For Sc3GaN4 (R-3m), which biaxial strain in the (0001) plane gives a mean nearest-neighbour distance of 2.15 Å, within 0.01 Å? Each run is a MACE-MPA-0+D3(BJ) calculation in MACE. Runs can be made only at -3.6, -2.4, -1.2 and 0 %. Settings in between cannot be run.

At 0 %, the first run gives 2.19 Å. Because stretching a crystal usually moves its atoms apart and the current value is too high, the next setting to try is −2.4 %. This yields 2.17 Å.

Right direction, too short a step. So −3.6 % is next. Result: 2.15 Å. This lies within the tolerance. The search ends.